**Identification of a crystal with a given Young's modulus among crystals of three elements**

One of 11 crystals of three elements is to be identified whose Young's modulus comes to 399 GPa, within 10 GPa. The candidates are calculated in turn with PBE in Quantum ESPRESSO 7.5. Earlier calculations provide the volume per atom for all candidates. These values are collected below.

| candidate | structure | volume per atom (Å³) |
|---|---|---|
| MoSiGe | I4mm | 14.5 |
| TiWO4 | I-4m2 | 11.2 |
| LiScF4 | R-3m | 11.5 |
| Al3InN4 | Cmmm | 9.7 |
| SiGeO4 | Cmmm | 8.9 |
| Sc4SN3 | Pm-3m | 13.0 |
| RbCaF3 | cubic perovskite | 18.4 |
| InBN2 | P-4m2 | 10.2 |
| NaScF4 | R-3m | 12.7 |
| SiSb2O7 | P6_3/m | 15.2 |
| ScAgF4 | R-3m | 13.7 |

In earlier results for crystals of three elements, the volume per atom and the Young's modulus mostly move in opposite directions, a larger volume per atom corresponding to a lower Young's modulus. This trend directs the search. The search begins with LiScF4. Its Young's modulus is 61 GPa. The value lies below the target. Choosing a smaller volume per atom, the next candidate is SiGeO4 at 8.9 Å³, giving 394 GPa. This is the crystal that was looked for, and the search stops here.